The aim is to find, among 12 crystals that contain nickel, one with a density of 12.6 g/cm³, to within 0.3 g/cm³. Candidates are calculated one after another with PBEsol, using the unnamed plane-wave code.

For every candidate the mean atomic mass is known in advance. It is given in the table below.

| candidate | structure | mean atomic mass (u) |
|---|---|---|
| Ni4Mo | I4/m | 66.14 |
| InNi6Sn | P-6m2 | 73.21 |
| Al2NiPt | P2_1 | 76.93 |
| MnFe2Ni5Pd4 | Pmmm | 73.81 |
| Ni4Pt4Si5Ge3 | Pm | 85.84 |
| AlNiRuMo | P4mm | 70.67 |
| Fe3CoNi5Pt3 | Pmmm | 92.10 |
| Ca2Ni2O5 | P4/mmm | 30.84 |
| CoNiS2 | R-3m | 45.44 |
| Fe2Ni4PdIr | Pmmm | 80.64 |
| Mn2Fe2CoNiPt2 | Pc | 91.17 |
| HfNiSi4 | R-3m | 58.25 |

To choose among the candidates, we use what earlier results show for crystals that contain nickel: a higher mean atomic mass mostly comes with a higher density. We start with CoNiS2. Its density comes out as 5.2 g/cm³. The result is too low. We move to a crystal with a higher mean atomic mass, Fe3CoNi5Pt3 (92.10 u), which gives 12.8 g/cm³. That matches the target 12.6 g/cm³ within the tolerance, and the search ends after two runs.